**A crystal with a set band gap among crystals that contain oxygen**

Candidates: 15 crystals that contain oxygen. Wanted: a band gap of 5.028 eV, tolerance 0.200 eV. The band gap is computed candidate by candidate with rev-vdW-DF2 in CP2K. Candidates and their known mean atomic mass:

```
candidate,mean atomic mass (u)
Sc2O3 (R-3c),27.6
Nb2O5 (Pmmn),38.0
LaCuO2 (R-3m),58.6
CsO (P6_3/mmc),74.5
SiO2 (P3_221),20.0
Li2SiO3 (Cmc2_1),15.0
WBr2O2 (Pmma),75.1
Ba2NbInO6 (Fm-3m),57.8
TaNbAg2O6 (R3),58.6
Sr2TaGaO6 (Fm-3m),52.2
HfSiO4 (F-43m),45.1
Ba2ScNbO6 (Fm-3m),50.9
BaO (P6_3/mmc),76.7
WO2 (R3m),71.9
NbCl3O (P-42_1m),43.1
```

The search relies on earlier results for crystals that contain oxygen. In these, the band gap is mostly smaller where the mean atomic mass is higher.

Candidate 1 is Ba2NbInO6. The calculated band gap is 3.496 eV. The value is too low, so the search moves to a lower mean atomic mass. Nb2O5 has 38.0 u, and its result is 2.152 eV. Unexpected: Nb2O5 ends up further from the target. The mean atomic mass is not the whole story. The search continues. Since the value is too low, a crystal with a lower mean atomic mass is chosen next. This is Li2SiO3, with 15.0 u, and it gives 5.125 eV. This is the crystal that was looked for. The search ends here.